# Dependence of the volume per atom of RbBr (CsCl type) on the biaxial strain in the (001) plane

At what biaxial strain in the (001) plane does the volume per atom of RbBr (CsCl type) come to 31.58 Å³, within 0.10 Å³? To find out, calculations were run with PBEsol+D3(BJ) in VASP. Calculations are available only at the settings -2, -1, 0, +1 and +2 %.

At +2 %, the first calculation yields 32.55 Å³. At this stage the value was too high. It is known that stretching a crystal usually gives it more volume. The search therefore turned to 0 %, and the result was 31.56 Å³.

That result is within the tolerance, and the search is complete after two runs. If the results are interpolated, the setting that gives exactly 31.58 Å³ is about +0.04 %.